The task is to find, among 10 crystals of space group R3m that contain tin, a crystal with a maximum zone-centre phonon frequency without LO shift of 138 cm⁻¹, within 20 cm⁻¹. Candidates are calculated one at a time with PET-OMat-S in UPET 0.3.1.

Each candidate is listed below with its mean atomic mass, which is already known.

```
candidate    mean atomic mass (u)
Si3Ge4Sn3                   73.09
Ge2Sn5C3                    77.48
Sc2Ni2SnS                   59.68
AgAu4PdSn2                 154.95
Si5Ge3Sn3C5                 48.41
Ni3Ag3Sn2                   92.14
Co2Pt2SnSb                 124.75
Sc2Ni2SnSe                  67.50
Sc2Ni2SnTe                  75.60
Hf2NiPtSn2                 141.36
```

The choice of candidates follows a trend seen in earlier results for crystals of space group R3m that contain tin, where a higher mean atomic mass mostly goes with a lower maximum zone-centre phonon frequency without LO shift.

First, Hf2NiPtSn2 is calculated. Its maximum zone-centre phonon frequency without LO shift is 218 cm⁻¹. The value lies above the target, so AgAu4PdSn2, whose mean atomic mass is higher at 154.95 u, is calculated next. It gives 127 cm⁻¹. The result agrees with the target of 138 cm⁻¹ within the tolerance. The search ends with this crystal.